This search concerns FeSe (NiAs type). We want the biaxial strain in the (0001) plane at which its net spin moment per atom is 1.060 μB, within 0.006 μB. All runs use LDA in GPAW. We did not relax the structures with the same method. The relaxation was done before, with PBE. You can run the calculation at -1.5, -0.75, 0, +0.75 and +1.5 %, but at no other setting.

We start at -1.5 %. The result is 1.022 μB.

The result of the first run, at an end setting, is too low. This leaves settings on one side only. So -0.75 % is the next choice. It gives 1.058 μB. We are close enough to 1.060 μB now, so we stop. In total we made two runs.